Which thickness of a film with (111) faces brings the band gap of SrH2 (fluorite) to 1.078 eV? We accept results within 0.050 eV. Each run is done with FLEUR MaX-R8.1 at the WC level. All calculations start from structures relaxed with PBE. Runs are only possible at 6.8, 10.2, 13.5 and 16.9 Å.

We start at 13.5 Å. The result is 1.203 eV. We are above the target. With one point the direction is unclear, so the next run is at 6.8 Å. It yields 1.997 eV. That step moved away from the target. Going the other way, we try 16.9 Å. This gives 1.046 eV. This matches 1.078 eV within the tolerance. No further runs are needed.